## Choosing the biaxial strain in the (001) plane for a target density in LiPd (CsCl type)

We want to know at what biaxial strain in the (001) plane the density of LiPd (CsCl type) comes to 7.070 g/cm³, give or take 0.008 g/cm³. To find out, we run r2SCAN in GPAW 26.7.0. You can pick from -1, 0, +1 and +2 %, and no other settings are possible for the runs.

Our starting point is 0 %, with a result of 7.192 g/cm³.

The result so far is too high. Since stretching a crystal usually lowers its density, the next run uses +2 %, which gives 7.072 g/cm³. That falls within the tolerance, so the search is finished.